**Selecting a crystal by its ionisation energy from among films with (100) faces**

Which of 14 films with (100) faces has an ionisation energy of 7.78 eV, within 0.09 eV? The ionisation energy is calculated for one candidate at a time, with r2SCAN in the unnamed code. For each candidate, the band gap has already been calculated. These values are collected in the following table.

| candidate | crystal structure | film | band gap (eV) |
|---|---|---|---|
| CaPbH4(100) | Pmn2_1 | 9.0 Å | 1.3 |
| SiGe2Sn(100) | Pmn2_1 | 4.1 Å, H-capped | 2.2 |
| Ga5Sb3As2(100) | Imm2 | 8.4 Å | 1.0 |
| CsAg3S2(100) | C2/m | 21.9 Å | 0.8 |
| In2BAs3(100) | Imm2 | 9.8 Å | 1.0 |
| Cu2GeTeS2(100) | Imm2 | 3.9 Å | 0.7 |
| Mg2AlAgS4(100) | I-42m | 11.3 Å | 2.0 |
| KLaTi2O6(100) | I-42m | 5.5 Å | 3.5 |
| Al2In2S5O(100) | C2 | 4.5 Å | 1.1 |
| LiInO2(100) | I4_1/amd | 8.7 Å | 2.4 |
| MgZn2Hg2Te5(100) | I-4m2 | 6.7 Å | 1.2 |
| Zn2CdTe3(100) | I-4m2 | 4.4 Å | 2.4 |
| SrCl2(100) | Pnnm | 9.9 Å | 5.7 |
| LaAgSO(100) | P4/nmm | 8.2 Å | 1.6 |

Since earlier results for films with (100) faces show that a larger band gap mostly comes with a higher ionisation energy, the candidates are chosen with this in mind. We begin with KLaTi2O6(100), which gives 5.24 eV. The value is below the target, which points to a larger band gap. Accordingly, SrCl2(100) (band gap 5.7 eV) is calculated and gives 7.77 eV. With this value the target of 7.78 eV is met within the tolerance, and this crystal is taken as the one sought.